Calculations with PET-OMAD-S in UPET are used to find the strain along [001] under uniaxial stress at which the volume per atom of BeCdSi2As4 (I-4) comes to 21.123 Å³, to within 0.008 Å³. Calculations are available only at -2.25, -1.5, -0.75 and 0 %.

The search begins at 0 %, where the result is 21.175 Å³. Because stretching a crystal usually gives it more volume, a value that is too high points to -1.5 % as the next setting. This run gives 21.072 Å³. A straight line through the last two runs reaches the target at about -0.76 %. The nearest available setting lies at -0.75 %, where the result is 21.124 Å³. This is within the tolerance of the target, and the search ends here.